### Finding the wanted ionisation energy among films that contain tellurium

Which of 10 films that contain tellurium has an ionisation energy of 6.08 eV, within 0.04 eV? We calculate the ionisation energy for one candidate at a time with HSE06@PBE in GPAW. The crystal structures were relaxed with PBE before these calculations. The table below lists the band gap of each candidate from earlier calculations.

```
candidate        crystal structure    film  band gap (eV)
KInTe2(101)                 I4/mcm  11.3 Å           1.97
Na2Te(110)            antifluorite  10.4 Å           2.80
AgSbTeSe(11-20)               P3m1   6.4 Å           0.75
BeTe(11-20)               wurtzite   4.0 Å           3.72
Cd2TeSe(11-20)                 R3m   4.5 Å           2.61
CdTe(11-20)               wurtzite   9.4 Å           2.21
ZnBeTeS(11-20)                 R3m   7.8 Å           2.77
Ga2TeS2(100)                I4_1md  14.5 Å           2.69
Pb3TeSeS(11-20)               P3m1   8.9 Å           1.73
ZnTe(110)              zinc blende  10.9 Å           2.40
```

Among films that contain tellurium, a larger band gap has mostly gone with a higher ionisation energy in earlier results. The search uses this to choose candidates.

The search begins with AgSbTeSe(11-20), which gives 5.07 eV. The result falls short of the target. We pick a crystal with a larger band gap, Cd2TeSe(11-20) at 2.61 eV, and obtain 6.08 eV. This crystal meets the target of 6.08 eV, and the search stops here.